We want the band gap of Zn2SeS (R3m) to come to 2.53 eV, within 0.01 eV, and ask which strain along [0001] under uniaxial stress achieves this. The answer comes from HSE06@PBE calculations in GPAW. The atomic positions and cell shapes come from an earlier relaxation with PBEsol. We can carry out runs at -0.8, 0, +0.8 and +1.6 % and at no other settings.

At 0 %, the starting point, the result is 2.58 eV. The value is too high, but from one run we cannot tell the direction. So we try +0.8 %, which gives 2.53 eV. The search is finished, since this value is close enough to 2.53 eV. It took two runs.